Share of Sc replaced by Al and the band gap of ScN (rock salt)

The runs below seek the share of Sc replaced by Al at which ScN (rock salt) has a band gap of 2.093 eV, within 0.200 eV. All of them were carried out with PBE in SIESTA. Because runs are possible only at 0, 25, 50, 75 and 100 %, any setting outside this list lies beyond what the data set can address.

Starting at 100 %, the value obtained is 4.348 eV.

The search began at one end of the settings, where the result turned out too high. Only one direction was left open after that, and the following run, at 50 %, gave 0.719 eV.

According to a linear estimate based on the last two runs, the target is reached at about 69 %. The nearest available setting is 75 %, where the result is 2.070 eV.

That result lies close enough to the target of 2.093 eV, and no further runs were needed.

All of the runs discussed so far are collected in the following table, in the order in which they were made.

| share replaced (%) | band gap (eV) |
|---|---|
| 100 | 4.348 |
| 50 | 0.719 |
| 75 | 2.070 |